**HfN (rock salt): setting lattice parameter a by share of Hf replaced by W**

At which share of Hf replaced by W does HfN (rock salt) reach a lattice parameter a of 4.5267 Å, within 0.0020 Å? Runs with PBE in VASP answer this. We can compute at 0, 6.25, 12.5 and 25 %, and at no setting in between.

The starting run, at 6.25 %, yields 4.5223 Å. The value is below target. To find the direction, a second run at 25 % gives 4.4896 Å. Wrong direction. Switching to 0 % gives 4.5345 Å. The target of 4.5267 Å is bracketed by the neighbouring settings 0 % and 6.25 %, yet both results miss the tolerance. The nearer one is 6.25 %, giving 4.5223 Å. A straight line between them reaches 4.5267 Å at about 4.0 %. No available setting meets the target.